## Ti2Al3PtRu4 (R3m): strain along [0001] under uniaxial stress required for a target volume per atom

At which strain along [0001] under uniaxial stress does the volume per atom of Ti2Al3PtRu4 (R3m) come to 14.009 Å³, within 0.020 Å³? This is determined with r2SCAN+rVV10 in VASP 6.6.1. The accessible settings are limited to -3, -1.5, 0, +1.5 and +3 %.

The calculation at +1.5 % comes first and gives 13.907 Å³. Because stretching a crystal usually gives it more volume, a value that is too low calls for +3 %. This gives 14.002 Å³. This is within tolerance of the target, and the search ends.